For Al2Ga2Se3S (P3m1), the pressure required to bring the band gap to 1.112 eV, within 0.020 eV, was established by a series of r2SCAN+D4 calculations with VASP 6.6.1. The atomic positions and cell parameters had been optimized with PBE+D3(BJ) before these calculations were performed. The available settings are restricted to 0, 1.5, 3 and 6 GPa.

The first calculation, performed at 0 GPa, yielded 1.419 eV. The first run sat at the edge of the available settings and exceeded the target. The search therefore moved inward to 1.5 GPa, where the result was 1.236 eV. From a straight line through the two most recent points, the target is expected at about 2.5 GPa. The run at 3 GPa, the nearest available setting, yielded 1.115 eV. The deviation from the target of 1.112 eV is smaller than the tolerance, and the search was stopped at this point.